The aim is to find, among 9 crystals of space group R-3m, one with a degree of spin polarisation near the Fermi level of 81.0 %, within 2.0 %. Candidates are calculated one after the other with LDA (VWN) in FLEUR MaX-R8.1. The structures used here come from a prior relaxation with PBE.

Candidates, with their mean atomic mass as already known:

```
candidate,mean atomic mass (u)
MnPd,81
NiPt,127
Y2Al3Fe,52
Sc2Al3Fe,38
NiPd,83
La2Al3Fe,69
FePd,81
Co3Cu,60
NdY,117
```

The search is guided by earlier results for crystals of space group R-3m, in which a higher mean atomic mass mostly came with a higher degree of spin polarisation near the Fermi level.

The calculation for FePd comes first and yields 68.9 %. The result falls short of the target. Next comes NiPd, whose mean atomic mass is higher at 83 u. Result: 75.5 %. The value is too low. The candidate NdY has a higher mean atomic mass, 117 u, and its result is 80.2 %. This crystal is the one sought, and the search stops after three runs.